We have 11 crystals that contain aluminium to choose from. We want one with a shear modulus of 32.3 GPa, give or take 3.0 GPa. Each candidate is calculated in turn with PBEsol in VASP 6.6.1. We already know the formation energy of each candidate from earlier calculations:

```
candidate              formation energy (eV/atom)
GaAlN2 (Pmn2_1)                           −1.0687
TiAl2Ag (I-4m2)                           −0.1877
AlGa2Cd3As3Se3 (Cm)                       −0.4296
Al5InAs3P3 (Cm)                           −0.4379
AlGaCo (half-Heusler)                     −0.2520
AlGa2P3 (P3m1)                            −0.4596
Al2Ga3InN6 (P-4m2)                        −0.7823
ScAlO3 (R-3)                              −3.2901
ScAl3Ga2N6 (C2/m)                         −1.0682
Al6Sb3AsP2 (P31m)                         −0.2472
Al3Ag (R-3m)                              −0.0461
```

Earlier results for crystals that contain aluminium show that those with a higher formation energy mostly have a lower shear modulus. We use this to guide the choice. First up is GaAlN2, with a shear modulus of 113.5 GPa. We are above the target. So we look for a higher formation energy. Al3Ag, at −0.0461 eV/atom, gives 34.2 GPa. The search is over after two runs: this crystal is the one we were looking for.